### Searching crystals of two elements for a wanted density

We search 14 crystals of two elements for one with a density of 2.355 g/cm³, allowing 0.090 g/cm³ either way. Each candidate is calculated on its own, with Tersoff in LAMMPS 22 Jul 2025.

Here is the mean atomic mass of each candidate, which is already known:

```
candidate      mean atomic mass (u)
SiO2 (P6_422)                 20.03
SiO2 (P3_121)                 20.03
Si9Ge5 (R3m)                  43.99
Si5Ge (Cm)                    35.51
Si3Ge (R3m)                   39.22
Si3Ge5 (Pm)                   55.93
SiGe (Pnma)                   50.36
Si7C (R3m)                    26.08
SiGe3 (R-3m)                  61.49
GaAs (Pa-3)                   72.32
Si13Ge3 (Pm)                  36.44
SiGe (P-6m2)                  50.36
Si7Ge (C2/m)                  33.65
SiC3 (Imm2)                   16.03
```

We can use a trend seen in earlier results for crystals of two elements. Those with a higher mean atomic mass mostly have a higher density, which tells us where to look.

1. First we calculate SiGe (P-6m2) and get a density of 3.929 g/cm³.
2. Since the result is too high, the next candidate should have a lower mean atomic mass. We take Si7C (26.08 u) and get 2.504 g/cm³.
3. The value is above the target. We move to a lower mean atomic mass and pick SiO2 (P6_422), with 20.03 u, which gives 2.329 g/cm³.

This is the one we were after, with the target of 2.355 g/cm³ met, and the search ends after three runs.